Out of 12 crystals that contain mercury, one with an effective hole mass of 0.40 mₑ is sought, within 0.02 mₑ. Each candidate is calculated in turn with PBEsol in VASP. Earlier calculations give the minimum direct gap for each candidate, as listed below.

<table>
<tr><th>candidate</th><th>structure</th><th>minimum direct gap (eV)</th></tr>
<tr><td>MgZn2HgS4</td><td>P3m1</td><td>0.966</td></tr>
<tr><td>Cd5HgSeS5</td><td>P3m1</td><td>0.408</td></tr>
<tr><td>ZnHgS2</td><td>P2</td><td>0.546</td></tr>
<tr><td>HgPbSe2</td><td>P3m1</td><td>0.550</td></tr>
<tr><td>Cd7HgS8</td><td>Cm</td><td>0.849</td></tr>
<tr><td>BaHg2Si2Se7</td><td>Pc</td><td>1.062</td></tr>
<tr><td>Mg4HgSe2S3</td><td>R3m</td><td>0.840</td></tr>
<tr><td>MgHgTeSe</td><td>Pmm2</td><td>0.417</td></tr>
<tr><td>Be3HgSe2S2</td><td>R3m</td><td>0.444</td></tr>
<tr><td>Mg3Hg3Se2S4</td><td>Cm</td><td>0.650</td></tr>
<tr><td>NaGaHg2Se3S</td><td>Cm</td><td>0.358</td></tr>
<tr><td>HgPb2Te2Se</td><td>P3m1</td><td>0.560</td></tr>
</table>

Earlier results for crystals that contain mercury show that those with a larger minimum direct gap mostly have a larger effective hole mass. This guides the choice of the next candidate.

1. The search starts with HgPb2Te2Se, which gives 0.17 mₑ.
2. The value lies below the target, so the next candidate needs a larger minimum direct gap. Mg4HgSe2S3, with 0.840 eV, gives 0.32 mₑ.
3. A straight line through the last two results puts the target at a minimum direct gap of about 0.989 eV. Of the remaining candidates, MgZn2HgS4 comes nearest, with 0.966 eV, and gives 0.41 mₑ.

The result meets the target value 0.40 mₑ. This crystal is the one sought, found after three runs.